The task is to find the pressure at which NaS (P6_3/mmc) has a band gap of 1.58 eV, within 0.01 eV. I use r2SCAN calculations in Quantum ESPRESSO 7.5 for it. These values use structures that I first relax with PBE. I can run the calculations at 0, 2, 4 and 6 GPa and at no other settings.

The first run, at 0 GPa, gives 1.55 eV. A value below the target came from the very first run, which used an extreme setting. Only the settings on the opposite side are left, and 4 GPa is tried next, giving 1.64 eV. Drawing a straight line through the last two results, I expect the target near 1.3 GPa. I run the nearest available setting, 2 GPa, and get 1.60 eV. Although 1.58 eV falls between the results for the neighbouring settings 0 GPa and 2 GPa, neither of them comes within the tolerance, so the search ends without a match. Of the two, 2 GPa comes closest with 1.60 eV, and interpolating linearly between them puts the target near 1.2 GPa.